The band gap of K2GeF6 (P-3m1) should come to 5.92 eV, within 0.01 eV. The biaxial strain in the (0001) plane that achieves this is sought with LDA in Quantum ESPRESSO 7.5. These calculations used structures already relaxed with PBEsol. Runs are possible only at -1.2, 0, +1.2 and +2.4 %.

The first run, at 0 %, gives 5.86 eV.
Below target. A second run at −1.2 % is needed to see the direction, and it gives 5.91 eV.
That is within the tolerance of the target, so the search ends.